At what pressure does the volume per atom of CoPtO2 (R-3m) reach 10.062 Å³, within 0.010 Å³? Calculations with PBEsol in VASP 6.6.1 are used to answer this. Only the settings 0, 1.5, 3, 4.5 and 6 GPa may be used for the runs.

At 0 GPa, the starting point, the result is 10.086 Å³. Given that pressure lowers the volume per atom, a value that is too high points towards 3 GPa. The run at that setting gives 9.974 Å³. With the target between the values for 0 GPa and 3 GPa, the next calculation is made at 1.5 GPa, yielding 10.030 Å³. The target of 10.062 Å³ lies between the results for 0 GPa and 1.5 GPa, which are neighbouring settings, but neither falls within the tolerance. The closer of the two is 0 GPa, at 10.086 Å³. A linear interpolation between them reaches the target at about 0.6 GPa.